The aim was to identify, among 12 crystals of space group P-6m2, a crystal whose mean nearest-neighbour distance is 2.644 Å to within 0.020 Å, with each candidate calculated in turn by SevenNet-0 in SevenNet.

The mean atomic mass of each candidate, which was already known, is listed in the following table.

```
candidate   mean atomic mass (u)
HfSiO4                        45
Co5Cu                         60
HfTaNb2C4                     74
Co3Ag5Ru2                     92
VW2N3                         77
In3Ni8Bi                      85
BaSrZr2Te6                   117
LiNi6P4                       44
Si5C                          25
YAlNi4                        58
KCaLuH6                       29
NbMoSiC                       57
```

Earlier results for crystals of space group P-6m2 show that those with a higher mean atomic mass mostly have a larger mean nearest-neighbour distance. This guides the choice among the candidates. Calculated first, Co5Cu has a mean nearest-neighbour distance of 2.461 Å. With the result below the target, we turned to HfTaNb2C4, whose mean atomic mass of 74 u is higher, and found 2.163 Å. Contrary to the rule of thumb, the result for HfTaNb2C4 moved away from the target, which shows that the mean atomic mass alone does not determine the outcome. As the result is too low, BaSrZr2Te6 was taken next because of its higher mean atomic mass, 117 u, and it gives 3.097 Å. On a linear estimate, the target should be met at a mean atomic mass near 96 u. Co3Ag5Ru2, with a mean atomic mass of 92 u, is the nearest of the remaining crystals and gives 2.646 Å. Since this lies within the tolerance, this crystal is the one that was looked for, and four runs were needed in all.